For Ni3Sn2S2 (R-3m), the share of Ni replaced by Co is to be found at which the mean nearest-neighbour distance comes to 2.344 Å, with a tolerance of 0.002 Å. The runs are done with PET-OMat-S in UPET. Runs may be carried out at 0, 33.3, 66.7 and 100 %, and at no other settings.

A starting run at 66.7 % yields 2.318 Å.

This lies below the target. To see which way to go, a second run is made at 100 %, which gives 2.311 Å.

The direction was wrong, so the other side is tried at 33.3 %. This yields 2.327 Å.

The direction was right, but the step was too short. A run further on, at 0 %, gives 2.343 Å.

This result is accepted, as it falls within the tolerance of the target. The search required four runs.

A complete list of the runs described above is given in the following table, in order of execution.

```
share replaced (%)	mean nearest-neighbour distance (Å)
66.7	2.318
100	2.311
33.3	2.327
0	2.343
```